### Finding the biaxial strain in the (001) plane that gives HfTi3Si4 (P2_1/m) the wanted volume per atom

This section looks for the biaxial strain in the (001) plane that brings the volume per atom of HfTi3Si4 (P2_1/m) to 15.72 Å³ within 0.05 Å³. Each run is a MACE-MPA-0 calculation in MACE. Runs can only be done at the following settings: -1.5, 0, +1.5 and +3 %.

Starting at 0 %, we obtain 15.39 Å³.

A value that is too low has to be corrected, and because stretching a crystal usually gives it more volume, the correction means going to +3 %. That run gives 16.06 Å³.

Drawing a straight line through the last two results, the target lies near +1.5 %. The nearest available setting, +1.5 %, gives 15.72 Å³.

The result lies within the tolerance, which completes the search.

For reference, here are all of the runs in the order they were carried out.

| strain (%) | volume per atom (Å³) |
|---|---|
| 0 | 15.39 |
| 3 | 16.06 |
| 1.5 | 15.72 |